**Biaxial strain in its plane needed for a chosen mean nearest-neighbour distance in Sn2TeS (single layer)**

For Sn2TeS (single layer), I need the biaxial strain in its plane that brings the mean nearest-neighbour distance to 2.728 Å, within 0.001 Å. The runs use PBE in GPAW 26.7.0. I have no settings other than 0, +1, +2 and +4 % to work with.

I begin with +4 % and get 2.706 Å.

Since the first run sat at an extreme setting and gave too low a value, only one direction is left to search. The next run used +1 %. It gave 2.727 Å.

This is close enough to 2.728 Å. The search ends after two runs.